### Selecting from crystals that contain arsenic by minimum direct gap

We seek, among 13 crystals that contain arsenic, one with a minimum direct gap of 0.80 eV (tolerance 0.07 eV). Candidates are calculated one by one with r2SCAN in VASP. From earlier calculations, the mean nearest-neighbour distances of the candidates are as follows.

| candidate | structure | mean nearest-neighbour distance (Å) |
|---|---|---|
| As3N5 | Imm2 | 1.81 |
| AlGa3Sb2As2 | Pmm2 | 2.54 |
| Zn2Ge2SbAsP2 | P1 | 2.40 |
| AlIn2Sb2As | I-4m2 | 2.68 |
| Zn2Ge2AsP3 | C2 | 2.35 |
| Al4GaAsP4 | Cm | 2.37 |
| CaCd2As2 | P-3m1 | 2.78 |
| AlIn4SbAs4 | Cm | 2.59 |
| AlIn2AsP2 | Imm2 | 2.44 |
| Al8Sb3As3P2 | P3m1 | 2.48 |
| In8AsP7 | Cm | 2.56 |
| Ga4As3P | I-42m | 2.40 |
| LiAsSe2 | R3m | 2.72 |

For crystals that contain arsenic, earlier results show the minimum direct gap is mostly smaller where the mean nearest-neighbour distance is larger. That points the way. Starting with LiAsSe2, the calculated minimum direct gap is 1.42 eV. Above target, so the next candidate has a larger mean nearest-neighbour distance. This is CaCd2As2, at 2.78 Å, giving 0.76 eV. We have found the crystal matching 0.80 eV, after two runs.